At which pressure does the minimum direct gap of LiCuS (half-Heusler) reach 1.29 eV, to within 0.02 eV? Calculations with PBEsol in the unnamed plane-wave code are used to find out. Runs are possible at 0, 4, 8 and 12 GPa and at no other settings.

Starting at 0 GPa, we obtain 0.95 eV. With the first run already at an end of the range and its value too low, there was just one direction left to go. Moving that way to 8 GPa gave 1.28 eV. Since this is close enough to 1.29 eV, the search ends at this point.